### The biaxial strain in the (0001) plane at which ScInN2 (R-3m) reaches a set minimum direct gap

The minimum direct gap of ScInN2 (R-3m) depends on the biaxial strain in the (0001) plane. The aim is a value of 2.342 eV, within 0.020 eV. The runs use PBE in Elk. The crystal structures had been relaxed with PBEsol before these calculations. Calculations are available only at -1.6, -0.8, 0, +0.8 and +1.6 %.

A first calculation at 0 % yields 2.601 eV. This value is too high. One run does not show which way to go. A second run is therefore made at +0.8 %. It gives 2.475 eV. By a straight line through the last two results, the target lies at about +1.64 %. Of the available settings, +1.6 % is nearest. It yields 2.341 eV. The tolerance is met. The search took three runs in total.